Finding the strain along [111] under uniaxial stress that gives Si4GeC3 (P-43m) a desired volume per atom

At which strain along [111] under uniaxial stress does the volume per atom of Si4GeC3 (P-43m) come to 12.78 Å³, within 0.02 Å³? We settle this by calculations with PBE in VASP. Calculations are available only at the following settings: -2, -1, 0, +1 and +2 %.

Starting at +1 %, the result is 12.94 Å³. With the result too high, we can rely on a simple physical fact: stretching a crystal usually gives it more volume. The setting that this suggests next is 0 %, and it gives 12.85 Å³. A straight line through the last two runs reaches the target at about -0.8 %. The nearest available setting is -1 %, which gives 12.77 Å³. This is within the tolerance, so the search ends here after three runs.